### Which share of N replaced by P brings the lattice parameter a of Hf5CN4 (I4/m) to a set value

The question is which share of N replaced by P gives Hf5CN4 (I4/m) a lattice parameter a of 7.92 Å, to within 0.05 Å, and it is answered by PBE calculations in CP2K. Calculations are available only at 0, 25, 50, 75 and 100 %, so the answer has to be chosen from among these settings.

The search opens with a run at 25 %, which gives 7.41 Å. The result falls short of the target, and one run cannot tell us which way to go. A second run at 75 % gives 7.94 Å. Since this lies within the tolerance of the target value, we stop here, having made two runs in total. Interpolating between the runs, we estimate that a value of exactly 7.92 Å would lie at about 73.1 %.